### Search over share of Al replaced by Ga for a target lattice parameter c of Al2Ru (Fddd)

The task is to find the share of Al replaced by Ga at which Al2Ru (Fddd) has a lattice parameter c of 8.7604 Å, within 0.0020 Å. The calculations use TM in VASP. Runs are possible only at 0, 25, 50 and 75 %.

The search begins at 50 %, which gives 8.7442 Å. This is below the target. To learn which way to go, a second run is made at 0 %. It gives 8.7751 Å. A straight line through the last two runs reaches the target near 24 %. The nearest available setting is 25 %, which gives 8.7594 Å. The result is close enough to the target. No further runs are needed.